The density of Ba3Ge2B6O16 (P-1) depends on the biaxial strain in the (001) plane. Target: 4.689 g/cm³, tolerance 0.010 g/cm³. Each run is a PBEsol calculation in Quantum ESPRESSO. The calculations cover -2, -1, 0, +1 and +2 %. No other settings are available.

Run 1 at 0 % gives 4.556 g/cm³.

The last result was too low. The next step follows because stretching a crystal usually lowers its density. It is -1 %, which gives 4.624 g/cm³.

A straight line through the last two runs reaches the target at about -2.0 %. The nearest available setting is -2 %. It gives 4.692 g/cm³.

The target was 4.689 g/cm³. This result is within the tolerance, so the search stops.